### A target electron affinity among films that contain arsenic

Calculations with LDA in GPAW 26.7.0 are used, one candidate at a time, to find which of 13 films that contain arsenic has an electron affinity of 3.939 eV to within 0.030 eV. Earlier calculations give the band gap of each candidate, as listed below.

```
candidate	crystal structure	film	band gap (eV)
Al2InSb2As(100)	I-4m2	4.3 Å	0.93
InAgAsI(11-20)	R3m	4.3 Å	1.73
BeSnAs2(11-20)	R3m	3.9 Å	0.71
Ga3AlAs4(010)	Cm	7.9 Å	1.39
Al2InAs3(100)	I-4m2	4.1 Å	1.56
Si15As2N18(0001)	–	7 Å, As at the surface	1.18
In3AsP2(110)	–	12 Å, As at the surface	0.90
B2SbAs(11-20)	R3m	7.0 Å	0.24
Ga2SbAs(110)	–	8 Å, Sb at the surface	0.51
Al2SbAs(11-20)	R3m	14.6 Å	0.45
InBAs2(11-20)	R3m	3.8 Å	1.11
Al4SbAs3(10-10)	–	14 Å, Sb at the surface	0.61
GaAs(10-10)	wurtzite	6.9 Å	1.05
```

Within films that contain arsenic, earlier results show that the electron affinity is mostly smaller where the band gap is larger. This tendency guides the selection.

With Al4SbAs3(10-10) as the first candidate, the result is 4.039 eV. To bring the value down, the next candidate is BeSnAs2(11-20), whose band gap is larger at 0.71 eV. The result is 4.647 eV. With BeSnAs2(11-20), the result departs from the target rather than approaching it, so band gap does not account for everything. The search proceeds. With the value too high, InAgAsI(11-20) follows, having a larger band gap of 1.73 eV. It gives 3.760 eV. A straight line through the last two results puts the target at a band gap of about 1.52 eV. Of the candidates left, Al2InAs3(100) comes nearest at 1.56 eV, and it gives 3.949 eV. This meets the target: Al2InAs3(100) gives 3.949 eV, reached after four runs.